Task: find the pressure that brings the lattice parameter c of Sn3Se4S2 (R3) to 17.7871 Å. The result may deviate by 0.0300 Å. We compute with PET-MAD-S 1.6+D3(BJ) in UPET. We can run the calculation at 0, 0.5, 1, 1.5 and 2 GPa, and at no other setting.

The search begins at 1.5 GPa. This gives 17.7200 Å. The value so far is too low. We know that pressure usually shortens the lattice parameters. The next setting is therefore 1 GPa. It gives 17.8707 Å. The target 17.7871 Å lies between the results for 1 GPa and 1.5 GPa. No setting exists between these two. Neither result is within the tolerance. The best available is 1.5 GPa, giving 17.7200 Å. A line through both results meets the target at roughly 1.28 GPa.